We look for the biaxial strain in the (11-20) plane at which W2MoN3 (P-62c) has a density of 14.11 g/cm³, within 0.03 g/cm³. The runs use PBEsol in VASP. Calculations exist for -1, 0, +1 and +2 % and for no other settings.

The first run, at +1 %, gives 13.76 g/cm³. Because stretching a crystal usually lowers its density, a result that is too low calls for a move toward -1 %. That run gives 14.12 g/cm³. That is close enough to 14.11 g/cm³. The search stops after two runs.